Task: find the share of As replaced by Sb that gives GaInAsP (Cm) a lattice parameter c of 6.81 Å, within 0.02 Å. The answer comes from PET-OMAD-S calculations done in UPET. Runs can only be done at 0, 33.3, 66.7 and 100 %.

The first setting is 100 %, and it gives 7.02 Å. An end setting was tried first, and the value it gave lies above the target. The remaining candidates are therefore all on one side. 66.7 % is next and yields 6.91 Å. Drawing a straight line through the last two results puts the target near 36 %. The next run is at 33.3 %, the nearest setting available, and gives 6.85 Å. A straight line through the last two points crosses the target at about 11 %. Of the available settings, 0 % is nearest. It gives 6.74 Å. The target of 6.81 Å falls between two neighbouring settings, 0 % and 33.3 %. Neither result is close enough. The closer of the two is 33.3 %, which gives 6.85 Å. Drawing a straight line between the results, the target corresponds to about 21 %.

The table below lists every run described above, in the order in which it was made.

```
share replaced (%)  c (Å)
100                  7.02
66.7                 6.91
33.3                 6.85
0                    6.74
```